The work function across films that contain germanium and the search for a match

Among 11 films that contain germanium, we look for one with a work function of 4.7 eV, within 0.1 eV, calculating the work function with PBE in GPAW for one candidate at a time.

Earlier calculations give the mean nearest-neighbour distance for every candidate, as summarised in the following table.

| candidate | crystal structure | film | mean nearest-neighbour distance (Å) |
|---|---|---|---|
| Zr2SiGe(010) | P2_1/m | 5.8 Å | 2.598 |
| MoGe2(010) | Pnma | 6.9 Å | 2.575 |
| CoNiGe2(010) | Pmc2_1 | 5.9 Å | 2.310 |
| PtRuSiGe(001) | P2_1 | 9.9 Å | 2.400 |
| W3Si5Ge(010) | Imm2 | 19.5 Å | 2.596 |
| Pt4SiGe(010) | C2/m | 4.0 Å | 2.419 |
| TiTaGe2(010) | Amm2 | 6.1 Å | 2.627 |
| LaPt2SiGe(100) | P4/nmm | 4.4 Å | 2.559 |
| SrRh2Ge2(101) | I4/mmm | 7.9 Å | 2.570 |
| YAlGe(100) | Cmcm | 4.1 Å | 2.734 |
| Ni2SiGe(100) | Pmn2_1 | 8.5 Å | 2.295 |

Earlier results for films that contain germanium show that those with a larger mean nearest-neighbour distance mostly have a smaller work function, and we use this to guide the choice among them.

For TiTaGe2(010), the first candidate, we obtain 3.8 eV. The result falls short of the target, which points to a smaller mean nearest-neighbour distance. We therefore take PtRuSiGe(001) (2.400 Å) and obtain 4.4 eV. Since the value is too low, the next candidate should have a smaller mean nearest-neighbour distance. We chose CoNiGe2(010), with 2.310 Å, and found 4.3 eV. The result for CoNiGe2(010) moved away from the target, against the rule of thumb, so the mean nearest-neighbour distance is not all that matters here. We continue the search. Being below the target, this calls for a candidate with a smaller mean nearest-neighbour distance. Ni2SiGe(100), at 2.295 Å, gives 4.7 eV. This meets the target of 4.7 eV within the tolerance, so the search ends with this crystal.